In this exercise, the ionisation energy of 9 films with (110) faces that contain oxygen is calculated candidate by candidate with r2SCAN in the unnamed code, until one is found at 4.58 eV within 0.20 eV. The mean nearest-neighbour distance of each candidate is known from earlier calculations and is listed in the following table.

| candidate | crystal structure | film | mean nearest-neighbour distance (Å) |
|---|---|---|---|
| K2O(110) | antifluorite | 11.2 Å | 2.682 |
| ZrO2(110) | P2_1/c | 3.6 Å | 1.984 |
| Th5Si5Se4O16(110) | – | 13 Å, Se at the surface | 1.846 |
| ZnCdO2(110) | P4/mmm | 9.2 Å | 2.163 |
| ZnMoO4(110) | P2/c | 7.2 Å | 1.804 |
| MgZn4O5(110) | I4/mmm | 6.4 Å | 2.109 |
| SrZn2CdO4(110) | – | 9 Å, Sr at the surface | 2.148 |
| TiO2(110) | C2/m | 10.7 Å | 1.824 |
| YTaO4(110) | C2/c | 14.2 Å | 1.956 |

The choice is guided by a tendency seen in earlier results for films with (110) faces that contain oxygen: a larger mean nearest-neighbour distance mostly goes with a lower ionisation energy. The first calculation, for MgZn4O5(110), yields an ionisation energy of 5.07 eV. The value lies above the target, which points to a crystal with a larger mean nearest-neighbour distance. For ZnCdO2(110), with 2.163 Å, the result is 4.68 eV. The value is within the tolerance of the target, and this crystal is the one sought.